The task is to find, among 9 crystals that contain tin, a crystal with an effective electron mass of 0.43 mₑ, within 0.01 mₑ. Each candidate is calculated in turn with TASK in GPAW. Structural relaxation was done in a separate step with rev-vdW-DF2, ahead of these calculations.

For each candidate, the minimum direct gap is known from earlier calculations and appears below.

| candidate | structure | minimum direct gap (eV) |
|---|---|---|
| MgSnS2 | P4mm | 2.0 |
| BaSnO2 | P4mm | 1.7 |
| Ge5Sn3TeSe7 | Pm | 1.2 |
| Zn5Sn3TeSe7 | Pm | 2.5 |
| Ge2Sn2TeSe3 | Pm | 1.2 |
| Sn4TeSeS2 | Pmm2 | 0.9 |
| SrSnO2 | P4mm | 1.9 |
| GeSnO2 | Cmc2_1 | 3.2 |
| Sn2SbS2Br3 | Cmc2_1 | 1.7 |

In earlier results for crystals that contain tin, minimum direct gap and effective electron mass mostly rise together: a larger minimum direct gap tends to mean a larger effective electron mass.

For Zn5Sn3TeSe7, the first candidate, we obtain 0.56 mₑ. That is too high, so the next candidate should have a smaller minimum direct gap: SrSnO2, with 1.9 eV. It gives 0.60 mₑ. The rule of thumb does not hold for SrSnO2, whose result moved away from the target. Other factors besides the minimum direct gap matter, so we carry on. We need to come down, so we try a smaller minimum direct gap: Ge5Sn3TeSe7 at 1.2 eV, which gives 0.24 mₑ. With the result below the target, the next choice is BaSnO2, which has a larger minimum direct gap of 1.7 eV. Its result is 0.43 mₑ. This crystal is the one we were looking for, and the search stops here.